# The formation energy of crystals that contain zirconium and a search for a chosen value

The task is to pick, from 13 crystals that contain zirconium, one with a formation energy of -1.0565 eV/atom, allowing 0.0400 eV/atom either way. The formation energy of each candidate is calculated with SCAN in GPAW 26.7.0, one at a time.

We begin with what earlier calculations tell us: the mean nearest-neighbour distance of every candidate, shown in the table below.

```
candidate	structure	mean nearest-neighbour distance (Å)
ZrCu2Hg	Heusler	2.73
MgZrInIr	F-43m	2.84
ZrB2	P6/mmm	2.06
ZrAlCu2	Heusler	2.68
ZrCu2Au	Heusler	2.69
ZrMoN2	P-6m2	2.20
ZrRu	CsCl type	2.82
LuZrHf2	Pmm2	3.14
ZrC	zinc blende	2.20
ZrCdCu2	Heusler	2.74
ZrHf	CsCl type	3.06
ZrCu2Ag	Heusler	2.71
ZrP	P6_3/mmc	2.62
```

For crystals that contain zirconium, earlier results show that the mean nearest-neighbour distance and the formation energy mostly rise together, so that a larger mean nearest-neighbour distance goes with a higher formation energy. We used this trend to pick the next candidate.

First we calculate ZrRu, which gives -0.8187 eV/atom. The result is above the target. Following the rule of thumb, we turn to a smaller mean nearest-neighbour distance and try ZrAlCu2 (2.68 Å), which gives -0.4630 eV/atom. With ZrAlCu2, the value went the wrong way, contrary to what the rule of thumb suggests. Evidently the mean nearest-neighbour distance alone does not decide the outcome. We carry on. Since we are above the target, we look for a smaller mean nearest-neighbour distance. For ZrMoN2 it is 2.20 Å, and the result is -1.0305 eV/atom. This crystal fulfils the target of -1.0565 eV/atom. It is the one we were looking for, found after three runs.